The target is a density of states near the Fermi level of 1.2 states/eV per atom, with a tolerance of 0.1 states/eV per atom. We compute candidates from 11 crystals that contain titanium one after the other, using r2SCAN in the unnamed code.

The table below lists the volume per atom of each candidate from earlier calculations.

```
candidate                  volume per atom (Å³)
Ti3Al (Cu3Au type)                       16.503
TiWMoC2 (R3m)                            11.642
TiAl4Cu (I4/mmm)                         18.471
Ti3Ir (Pm-3n)                            15.582
Ti3Mo2 (R-3m)                            16.195
TiGa3 (P4/mmm)                           16.654
TiNbCN (I4_1md)                          10.444
Ti2NbCN2 (I4mm)                          10.159
TiAl3 (Cmmm)                             15.965
Ti2Ni3S2 (R-3m)                          13.425
TiInO3 (cubic perovskite)                11.693
```

Earlier results for crystals that contain titanium show that those with a larger volume per atom mostly have a higher density of states near the Fermi level. This guides the choice of the next candidate. We begin with TiWMoC2 and find 0.7 states/eV per atom. To raise the result, we pick Ti3Ir, whose volume per atom is larger at 15.582 Å³. The calculation gives 1.3 states/eV per atom. That is within the tolerance, so the search has found its crystal.